Which of the crystals that contain niobium has the wanted formation energy

From 17 crystals that contain niobium, find one with a formation energy of -0.614 eV/atom, to within 0.100 eV/atom. Candidates are calculated singly with PBEsol in SIESTA.

Each candidate's mean atomic mass is listed here:

```json
[
  {"candidate": "NbSi4Ge4C", "structure": "R3m", "mean atomic mass (u)": 50.78},
  {"candidate": "NbVO4", "structure": "Imm2", "mean atomic mass (u)": 34.64},
  {"candidate": "NbPt4W6Mo", "structure": "Pm", "mean atomic mass (u)": 172.68},
  {"candidate": "Ba2NbSbSe6", "structure": "P-3m1", "mean atomic mass (u)": 96.32},
  {"candidate": "Ti2NbVSi4", "structure": "Pmm2", "mean atomic mass (u)": 43.99},
  {"candidate": "Nb2AlCu", "structure": "Pmmm", "mean atomic mass (u)": 69.09},
  {"candidate": "Hf2TiNbO8", "structure": "I-4m2", "mean atomic mass (u)": 52.15},
  {"candidate": "TaNbW2", "structure": "F-43m", "mean atomic mass (u)": 160.38},
  {"candidate": "K2NbAuO4", "structure": "P-6m2", "mean atomic mass (u)": 54.01},
  {"candidate": "NbV2C", "structure": "Cmcm", "mean atomic mass (u)": 51.70},
  {"candidate": "SrCaLi4Nb4O14", "structure": "Amm2", "mean atomic mass (u)": 31.29},
  {"candidate": "NbMo", "structure": "P2_1/m", "mean atomic mass (u)": 94.43},
  {"candidate": "TaNbTe8", "structure": "P422", "mean atomic mass (u)": 129.47},
  {"candidate": "Zr2TiNbSi4", "structure": "Pmm2", "mean atomic mass (u)": 54.45},
  {"candidate": "NbVSe4", "structure": "P2_1/c", "mean atomic mass (u)": 76.62},
  {"candidate": "TaNbIn2O8", "structure": "P2", "mean atomic mass (u)": 52.62},
  {"candidate": "TiNbGe2", "structure": "Pmmm", "mean atomic mass (u)": 71.51}
]
```

Among crystals that contain niobium, a higher mean atomic mass has mostly gone with a higher formation energy in earlier results, so the search uses this as a guide.

Candidate one, Hf2TiNbO8, has a formation energy of -3.299 eV/atom. Since the value is too low, the search moves to a higher mean atomic mass. The choice is TaNbW2 (160.38 u), which gives -0.075 eV/atom. Drawing a straight line through the last two results gives a mean atomic mass of about 142.29 u for the target. Next, then, is TaNbTe8 (129.47 u), with -0.244 eV/atom. Next comes Nb2AlCu, whose mean atomic mass of 69.09 u is nearest to 61.80 u, where a straight line through the last two results reaches the target. It gives -0.110 eV/atom. This is a step in the wrong direction: Nb2AlCu does not follow the rule of thumb, showing that mean atomic mass is not the only factor. The search continues. To bring the value down, TaNbIn2O8 is taken next, since its mean atomic mass is lower (52.62 u). The result is -2.415 eV/atom. Too low. Next is Zr2TiNbSi4, chosen for its higher mean atomic mass of 54.45 u, and it gives -0.593 eV/atom. The search therefore ends here, after six runs, with the crystal that reaches -0.614 eV/atom.